## Finding a crystal with a chosen band gap among films with (001) faces that contain oxygen

Candidates are calculated one after another until one has a band gap of 3.87 eV, within 0.20 eV. The pool holds 10 films with (001) faces that contain oxygen. The method is r2SCAN in VASP.

Each candidate has a mean nearest-neighbour distance from earlier calculations. These values are collected in the table.

| candidate | crystal structure | film | mean nearest-neighbour distance (Å) |
|---|---|---|---|
| BaO(001) | rock salt | 13.7 Å | 2.657 |
| Sr2CuO4(001) | I4/mmm | 6.1 Å | 2.113 |
| Sc2TaNbO8(001) | Immm | 3.4 Å | 2.011 |
| SiO2(001) | P4_12_12 | 7.1 Å | 1.575 |
| NaSbO2(001) | C2/c | 6.6 Å | 2.049 |
| BaCuO2(001) | Cmcm | 8.0 Å | 2.056 |
| YAsO4(001) | I4_1/a | 8.4 Å | 1.803 |
| NaReO4(001) | I4_1/a | 11.5 Å | 1.865 |
| TaFeO4(001) | P2_1/c | 10.2 Å | 1.916 |
| RuO2(001) | rutile | 4.6 Å | 1.870 |

Earlier results for films with (001) faces that contain oxygen show a trend. Those with a larger mean nearest-neighbour distance mostly have a smaller band gap. This guides the choice of candidate. First, NaSbO2(001) is calculated. It gives 1.99 eV. This is below the target. The next candidate should have a smaller mean nearest-neighbour distance. The choice is NaReO4(001) (1.865 Å), which gives 3.82 eV. The crystal matches the target within the tolerance. No further candidates are needed.